**Finding the pressure at which AlIn2AsP2 (P3m1) reaches a given mean nearest-neighbour distance**

At which pressure does the mean nearest-neighbour distance of AlIn2AsP2 (P3m1) reach 2.481 Å, within 0.001 Å? PBE calculations in VASP 6.6.1 answer this. Calculations are available only at the following settings: 0, 0.5, 1 and 2 GPa.

The run at 0 GPa comes first and gives 2.493 Å.

It is known that pressure usually brings the atoms closer together. As the value is too high, the search moves to 1 GPa and obtains 2.481 Å. With this value inside the tolerance, the search is complete after two runs.